The change in volume per atom of 11 cadmium-doped crystals is to be calculated with LDA in Quantum ESPRESSO, one candidate at a time, until one meets 5.556 % within 0.200 %.

The candidates and their distances to the site's neighbours, known from earlier calculations, are listed below.

```
candidate  crystal structure                      defect  mean distance to neighbours (Å)
Al2SbAs                  R3m  Cd-doped, cell of 28 atoms                            2.646
AlInO3                   R3c  Cd-doped, cell of 40 atoms                            2.260
Ca2Au2Pb              P4/mbm  Cd-doped, cell of 30 atoms                            3.395
Li2MnO3                 C2/m  Cd-doped, cell of 36 atoms                            2.172
NaNbO3                   R3c  Cd-doped, cell of 40 atoms                            2.413
GaAl3As4                 R3m  Cd-doped, cell of 32 atoms                            2.555
LiAlO2                  R-3m  Cd-doped, cell of 64 atoms                            2.268
TiAlRu2              Heusler  Cd-doped, cell of 32 atoms                            2.666
GaIn2AsP2               P3m1  Cd-doped, cell of 24 atoms                            2.552
CsCaCl3     cubic perovskite  Cd-doped, cell of 35 atoms                            2.564
InAs             zinc blende  Cd-doped, cell of 32 atoms                            2.587
```

Previous results for cadmium-doped crystals suggest that their change in volume per atom mostly falls as the distance to the site's neighbours rises, being smaller where the distance to the site's neighbours is larger. This relation guided which candidates were tried.

We begin with Cd-doped GaIn2AsP2, which gives 1.314 %.

Since the result lies below the target, we turn to a crystal with a smaller distance to the site's neighbours, namely Cd-doped Li2MnO3 (2.172 Å), which yields 5.501 %.

Its value matches the target of 5.556 % within the tolerance, so this crystal is the one the search was looking for.